Which of these 16 crystals that contain molybdenum reaches a formation energy of -0.517 eV/atom within 0.030 eV/atom? Running them in turn with PBE+D3(BJ) in VASP. Mean nearest-neighbour distance of the candidates, from earlier calculations:

| candidate | structure | mean nearest-neighbour distance (Å) |
|---|---|---|
| TaMoAs2Cl2 | Cm | 2.4758 |
| VMoS4 | Pmmn | 2.3496 |
| WMoS4 | P2/m | 2.4177 |
| ReMo2S6 | P3m1 | 2.3978 |
| NbPtMo2S8 | P-6m2 | 2.4248 |
| MoTeS | P-3m1 | 2.5152 |
| MoSeS | Imm2 | 2.4389 |
| LiMo3Se6 | P-3m1 | 2.5568 |
| WMo3Te7Se | Pm | 2.7077 |
| NbWMo2S8 | Cm | 2.4086 |
| MoS2 | P6_3/mmc | 2.3986 |
| TaMoSe4 | C2/m | 2.5528 |
| TaW2MoS8 | P1 | 2.4080 |
| VMoTeS3 | Pmn2_1 | 2.4126 |
| ReW2MoTe8 | Pm | 2.7207 |
| VMoSe2S2 | P-6m2 | 2.4363 |

Earlier results on crystals that contain molybdenum: mean nearest-neighbour distance and formation energy mostly rise together. A larger mean nearest-neighbour distance usually means a higher formation energy. This guides which candidate to try.

First calculation, MoTeS: -0.572 eV/atom. Too low a result points to a larger mean nearest-neighbour distance, and TaMoSe4, at 2.5528 Å, is calculated next, yielding -0.732 eV/atom. TaMoSe4 breaks the trend. Cannot rely on mean nearest-neighbour distance alone. Search goes on. Under target, so larger mean nearest-neighbour distance next. Candidate WMo3Te7Se, mean nearest-neighbour distance 2.7077 Å. Result: -0.231 eV/atom. Over target, so smaller mean nearest-neighbour distance next. Candidate LiMo3Se6, mean nearest-neighbour distance 2.5568 Å. Result: -0.520 eV/atom. That matches the target of -0.517 eV/atom. This is the crystal we looked for.